# Selecting among crystals of space group Pm by refractive index

Using r2SCAN in the unnamed code, we calculate the refractive index of 8 crystals of space group Pm one by one until we find a value within 0.03 of 1.67.

Previous calculations provide the band gap for every candidate:

| candidate | band gap (eV) |
|---|---|
| Si7PbC8 | 1.218 |
| CsRb3Pb4Br12 | 3.230 |
| Y2ScGaN4 | 2.008 |
| Ca4Cl5F3 | 5.454 |
| Bi4I3BrO4 | 2.309 |
| MgZnCd2Te4 | 1.585 |
| Ba2SrTi3O9 | 2.542 |
| HfSi7C8 | 2.142 |

Among crystals of space group Pm, a larger band gap has mostly gone with a lower refractive index in earlier results, and this guides which candidate to try next.

We start with CsRb3Pb4Br12. It gives 1.92. Since the value is too high, the next choice is Ca4Cl5F3, whose band gap of 5.454 eV is larger. It yields 1.69. That result is within the tolerance, so this crystal is the one sought.